Out of 11 crystals that contain europium, we want the one with a bulk modulus of 43 GPa, give or take 5 GPa. Each candidate gets its own MACE-MPA-0 run in MACE. We already know the formation energy of each candidate from earlier calculations. Here they are.

| candidate | formation energy (eV/atom) |
|---|---|
| EuRh2SiAs (Cmcm) | −0.9482 |
| Eu2TiSnO6 (P4/mmm) | −2.7837 |
| EuTi2PbO6 (P4/mmm) | −2.8778 |
| Eu2ZrTiO6 (P4/mmm) | −3.2784 |
| EuZnCdP2 (P3m1) | −0.6566 |
| EuCd2SbAs (P-3m1) | −0.5618 |
| EuAgPdAs2 (P4/nmm) | −0.6829 |
| SrEuGa8 (C2/m) | −0.4436 |
| CaEu (WC type) | 0.0037 |
| Eu2Rh4Si3As (Amm2) | −0.9840 |
| EuTlSeS (R3m) | −1.1985 |

In crystals that contain europium, earlier results link the two the other way round. A higher formation energy mostly means a lower bulk modulus. We let that steer the choice.

The first run is EuAgPdAs2, and it gives 69 GPa.

That's above the target. We go for a higher formation energy: CaEu, with 0.0037 eV/atom. Result: 15 GPa.

A linear estimate from the last two results says: formation energy near −0.3523 eV/atom. The nearest candidate left is SrEuGa8, with −0.4436 eV/atom. Result: 43 GPa.

That matches 43 GPa. This is the one. It took three runs.